We have 9 crystals that contain platinum and want one whose maximum zone-centre phonon frequency without LO shift is 481.2 cm⁻¹, give or take 7.0 cm⁻¹. The maximum zone-centre phonon frequency without LO shift is calculated with MACE at the MACE-MPA-0 level, one crystal at a time.

Earlier calculations give the mean nearest-neighbour distance for every candidate, as shown here.

| candidate | structure | mean nearest-neighbour distance (Å) |
|---|---|---|
| Ti2PdPt | Pmm2 | 2.74 |
| CoNi2PtB2 | Fmm2 | 2.17 |
| PtIr | P4/mmm | 2.76 |
| PtIrW6 | P4/mmm | 2.80 |
| AgPt2IrMo4 | Pmm2 | 2.73 |
| Fe2Co2Ni3Pt | P4mm | 2.52 |
| Co7PtSiGe7 | Cm | 2.34 |
| Ti3Pd2PtGe3 | Amm2 | 2.57 |
| CoPd6PtSi8 | Pm | 2.41 |

In earlier results for crystals that contain platinum, the mean nearest-neighbour distance and the maximum zone-centre phonon frequency without LO shift mostly move in opposite directions, with a larger mean nearest-neighbour distance going with a lower maximum zone-centre phonon frequency without LO shift. This tells us which candidate to pick.

We start with Fe2Co2Ni3Pt, whose maximum zone-centre phonon frequency without LO shift comes out as 233.8 cm⁻¹. The result is below the target, so the next candidate should have a smaller mean nearest-neighbour distance. We choose CoNi2PtB2, with 2.17 Å, and get 477.1 cm⁻¹. That is within the tolerance. CoNi2PtB2 has the required value, 477.1 cm⁻¹, found in two runs.